### Determination of the share of S replaced by Se that sets the band gap of Sb2S3 (single layer)

The task is to find the share of S replaced by Se at which the band gap of Sb2S3 (single layer) reaches 1.26 eV, within 0.03 eV. This is determined by calculations with HSE06@PBE in GPAW. Structures were taken from a prior relaxation with PBE. Settings other than 0, 33.3, 50, 83.3 and 100 % cannot be run.

At 50 %, the calculated value is 1.50 eV.

This is above the target. Since one run does not show which direction to take, a second run is made at 100 %. It gives 1.26 eV.

This is within the tolerance, and the search ends.